Searching among crystals that contain aluminium for a given minimum direct gap

Among 14 crystals that contain aluminium, we seek one whose minimum direct gap is 5.047 eV, to within 0.200 eV. Each candidate is calculated in turn with mBJ, using VASP 6.6.1. The geometries were not optimized anew: they had been relaxed beforehand with r2SCAN. The mean atomic mass of each candidate is already known and is listed below.

\begin{tabular}{lrr}
\hline
candidate & structure & mean atomic mass (u) \\
\hline
ScAl3In4N8 & Pm & 44 \\
ScAlO3 & R3c & 24 \\
ScAlGa2O6 & Cm & 31 \\
InAlN2 & Pna2\_1 & 42 \\
AlBiO3 & R3m & 57 \\
YAl2BiO6 & P-3m1 & 45 \\
Sc4AlIn3N8 & Pm & 41 \\
Y2Sc2AlInN6 & P2/m & 41 \\
AlGa2As3 & Cm & 65 \\
Sc2AlGaO6 & P-6m2 & 28 \\
YSc2AlO6 & P-6m2 & 30 \\
Al2Ga2SiO8 & Cm & 27 \\
YSc4AlN6 & P2/m & 32 \\
Sc2AlGa2N5 & C2/m & 33 \\
\hline
\end{tabular}

Earlier results for crystals that contain aluminium show that those with a higher mean atomic mass mostly have a smaller minimum direct gap. This guides the choice of the next candidate. We begin with YSc4AlN6, for which the calculation gives 1.139 eV. This is too low, so a crystal with a lower mean atomic mass is taken next: ScAlO3, with a mean atomic mass of 24 u. It gives 5.949 eV. The last two results suggest, on a straight line, a mean atomic mass of about 26 u. We therefore calculate Al2Ga2SiO8, whose mean atomic mass of 27 u is the closest remaining, and obtain 5.508 eV. A straight line through the last two results puts the target at a mean atomic mass of about 30 u. Of the remaining candidates, YSc2AlO6 comes nearest (30 u), and it gives 5.226 eV. This meets the requirement, and the search is complete after four runs.